**Finding the thickness of a film with (001) faces that gives Ga2O3 (C2/m) a chosen electron affinity**

In this search, the setting that changes is the thickness of a film with (001) faces, and the goal is an electron affinity of 5.862 eV for Ga2O3 (C2/m), within 0.009 eV. All runs use PBE in VASP. It helps to keep in mind that the calculations cover just 5.7, 11.4, 17.1 and 22.9 Å, and nothing beyond these settings.

The first run, at 11.4 Å, gives 5.796 eV. This falls short of the target. One result alone cannot tell us the direction to go, so we try 5.7 Å next and get 5.512 eV. The last step went the wrong way, so the next run is at 17.1 Å, on the other side. It gives 5.844 eV. That was a move in the right direction, though it fell short. Going further, to 22.9 Å, gives 5.867 eV. This result is within the tolerance, which brings the search to an end.